**WS2 (P6_3/mmc): reaching a set in-plane stress by adjusting biaxial strain in the (0001) plane**

This part concerns WS2 (P6_3/mmc). Using PBE+D3(BJ) calculations in GPAW, I search for the biaxial strain in the (0001) plane at which its in-plane stress is −9.685 GPa, give or take 0.900 GPa. Runs are possible only at -3, -1.5, +1.5 and +3 %, so the answer has to come from these settings.

At −1.5 % I get −4.824 GPa. The value so far was too high. Since more stretching needs more tensile stress, I moved to −3 %, on the side this points to, and obtained −10.229 GPa. That result, −10.229 GPa at −3 %, is close enough to −9.685 GPa, and the search ends here after two runs. The runs, interpolated, give about −2.85 % as the setting for exactly −9.685 GPa.